# Adjusting biaxial strain in the (0001) plane to reach a target band gap in Ge2Sb2Te5 (P-3m1)

For Ge2Sb2Te5 (P-3m1), the biaxial strain in the (0001) plane is sought at which the band gap equals 0.26 eV to within 0.01 eV. The band gap is calculated with LDA (VWN) using FLEUR MaX-R8.1. All calculations start from geometries relaxed with rVV10. No settings other than -1.2, 0, +1.2 and +2.4 % could be computed in this series.

The first run, at 0 %, gave 0.33 eV. As the value is too high and the direction is not yet known, a second point was calculated at +2.4 %. The result was 0.25 eV. The result agrees with the target of 0.26 eV within the tolerance, so no further runs are needed. The search took two runs.